Task: find the strain along [110] under uniaxial stress at which the volume per atom of La2PbS4 (I-42d) reaches 24.54 Å³, within 0.02 Å³. Calculations with PBE in VASP answer this. Runs are possible only at -3, -1.5, 0, +1.5 and +3 %.

The first run, at 0 %, gives 24.45 Å³. Stretching a crystal usually gives it more volume. As the value is too low, +1.5 % is the next setting to try. It gives 24.55 Å³. This is close enough to 24.54 Å³. The search is complete.